The target is a volume per atom of 18.4 Å³, with a tolerance of 0.4 Å³. There are 11 crystals that contain hafnium to choose from. Each volume per atom comes from a PBE calculation in VASP. Each candidate has a known mean atomic mass. These values are listed here.

<table>
<tr><th>candidate</th><th>mean atomic mass (u)</th></tr>
<tr><td>Hf3Pt2Si3 (Cmcm)</td><td>126.24</td></tr>
<tr><td>MgHfO3 (Cmcm)</td><td>50.16</td></tr>
<tr><td>ZrHf2TaSi8 (C222)</td><td>71.15</td></tr>
<tr><td>HfTi4Ta5Si6 (Amm2)</td><td>90.20</td></tr>
<tr><td>Zr3Hf3WN7 (I4mm)</td><td>77.93</td></tr>
<tr><td>ZrHfTi2N2 (Pm)</td><td>65.58</td></tr>
<tr><td>HfSi (zinc blende)</td><td>103.29</td></tr>
<tr><td>HfTaNbN3 (Imm2)</td><td>82.39</td></tr>
<tr><td>Zr3HfNb2C3N3 (P31m)</td><td>59.67</td></tr>
<tr><td>HfMoSe4 (P-4m2)</td><td>98.39</td></tr>
<tr><td>Zr3HfCo2 (Fd-3m)</td><td>95.00</td></tr>
</table>

Among crystals that contain hafnium, a higher mean atomic mass usually goes with a larger volume per atom. The search uses this to pick the next candidate.

The first crystal tried is ZrHf2TaSi8, with a volume per atom of 15.9 Å³.

This lies below the target. Next is HfTaNbN3, whose mean atomic mass is higher, at 82.39 u. Its result is 11.1 Å³.

This goes against the rule of thumb. HfTaNbN3 moved the result away from the target. Factors other than the mean atomic mass play a part. With the result too low, I turned to HfSi, which has a higher mean atomic mass (103.29 u), and obtained 27.7 Å³.

From a straight line through the last two results, the mean atomic mass should be about 91.58 u. HfTi4Ta5Si6, with 90.20 u, is the nearest one left. It gives 15.8 Å³.

By a straight line through the last two results, the target lies near a mean atomic mass of 93.06 u. The next candidate is Zr3HfCo2, with 95.00 u. It gives 18.5 Å³.

This matches the target of 18.4 Å³ within the tolerance. The search ends with this crystal.